This search looks for a mean nearest-neighbour distance of 1.899 Å, within 0.020 Å, among 14 crystals that contain oxygen. Each candidate is calculated in turn, using WC in GPAW.

Candidates and their known mean atomic mass:

\begin{tabular}{lr}
\hline
candidate & mean atomic mass (u) \\
\hline
Sr2ZrTiO6 (Fm-3m) & 41.03 \\
BaCaCoWO6 (F-43m) & 51.62 \\
TiSiO4 (F-43m) & 23.32 \\
LaCuO3 (cubic perovskite) & 50.09 \\
In2O3 (R-3c) & 55.53 \\
HfZn2GeO6 (R3) & 47.79 \\
Ca2CoWO6 (Fm-3m) & 41.89 \\
BaTiO3 (cubic perovskite) & 46.64 \\
InAgO2 (R-3m) & 63.67 \\
SiO2 (P6\_222) & 20.03 \\
BaZrGa2O6 (P4/mmm) & 46.40 \\
NaGeNO (R3m) & 31.41 \\
ScSbO4 (Cmmm) & 38.45 \\
LiCoO2 (R-3m) & 24.47 \\
\hline
\end{tabular}

The search relies on a rule for crystals that contain oxygen. From earlier results, those with a higher mean atomic mass mostly show a larger mean nearest-neighbour distance.

First candidate: BaTiO3. Result: 2.156 Å.

This is too high. So a crystal with a lower mean atomic mass is next: LiCoO2, with 24.47 u. It gives 1.963 Å.

Too high. We pick a candidate with a lower mean atomic mass, SiO2 (20.03 u). The result is 1.624 Å.

A straight line through the last two results puts the target at a mean atomic mass of about 23.63 u. Among those left, TiSiO4 comes nearest (23.32 u). It gives 1.661 Å.

After four runs, the search stopped without a hit. The expected range for the mean atomic mass is 23.32 u to 24.47 u. This follows from the results and the rule used to pick candidates. No untried candidate is inside this range. The best result was 1.963 Å, for LiCoO2.